This search determines the number of layers that gives MoS2 (P6_3/mmc) an electron affinity of 4.10 eV within 0.01 eV. Each run is a PBE+D3(BJ) calculation in VASP 6.6.1. No runs can be made at settings other than 1, 2, 3 and 4 layers.

At 2 layers, the first calculation gives 4.19 eV.

This is above the target, and one run does not show which direction lowers it, so a second run is made at 4 layers. It gives 4.32 eV.

The previous step went in the wrong direction, so 1 layer is tried instead, with the result 4.10 eV.

This meets the target within the tolerance. The search ends after three runs.